## Finding the biaxial strain in its plane that gives Bi2TeSeS (single layer) a desired band gap

This section seeks the biaxial strain in its plane at which Bi2TeSeS (single layer) attains a band gap of 1.388 eV, to within 0.008 eV, using PBE as implemented in FLEUR. The geometries were not relaxed anew here, but taken from an earlier relaxation with PBEsol. Calculations are available only at -1.5, -0.75, 0, +0.75 and +1.5 %, so the answer can be given only in terms of these settings.

At 0 %, the initial run produces 1.304 eV. With the value too low and only one point available, it is unclear which way the setting should move, so a further run is made at +0.75 %, where the result is 1.262 eV. From a straight line through the last two results, the target should be reached at about -1.50 %, and the run at the nearest available setting, -1.5 %, yields 1.383 eV. This lies within the tolerance of the target, and the search therefore ends here.